The question here is at which uniaxial strain along z the band gap of BP (zinc blende) comes within 0.03 eV of 1.26 eV. I answered it with r2SCAN calculations in the unnamed plane-wave code. I can only run the calculation at the following settings: -3, -2.5, -2, -1.5, -1, -0.5 and 0 %.

At -2.5 %, the first run gives 0.97 eV. The value is too low. With a single run the direction is not yet clear, so I tried -1.5 % next, which gives 1.15 eV. A straight line through the two latest runs points to about -0.89 %. The nearest available setting is -1 %, where I obtained 1.24 eV. With this result the search is finished, after three runs in total.